Which of the crystals that contain sulfur has the density we want

The goal: among 8 crystals that contain sulfur, find a density of 6.3 g/cm³. Within 0.1 g/cm³ is fine. The density comes from r2SCAN, run in the unnamed plane-wave code, candidate by candidate.

The table lists the mean atomic mass for each candidate. We have those numbers already.

| candidate | mean atomic mass (u) |
|---|---|
| LaNdS2 (P4/mmm) | 86.8 |
| FeS2 (Pa-3) | 40.0 |
| Sr2CoCu2S2O2 (I4/mmm) | 50.8 |
| Na2H6SeSO10 (P1) | 16.2 |
| HfS (WC type) | 105.3 |
| ZnBeS2 (R3m) | 34.6 |
| GaCuHg2S4 (I-4) | 82.8 |
| La2HS2F (P-6m2) | 60.3 |

Earlier results on crystals that contain sulfur tell us something. Mean atomic masses and densities mostly rise together there. A higher mean atomic mass points to a higher density. That guides the search. We start with HfS. Its density comes out at 10.2 g/cm³. Too high. So next we want a lower mean atomic mass. That's Sr2CoCu2S2O2, at 50.8 u. It gives 5.4 g/cm³. The straight line through the last two results hits the target near 61.0 u in mean atomic mass. Of the crystals left, La2HS2F is nearest, with 60.3 u. It comes out at 5.3 g/cm³. That's the wrong way for La2HS2F, even though the rule of thumb said otherwise. So the mean atomic mass isn't everything. The search goes on. We are too low. A crystal with a higher mean atomic mass should help. GaCuHg2S4 has 82.8 u and gives 6.3 g/cm³. That is within the tolerance of the target. So we have found it, after four runs.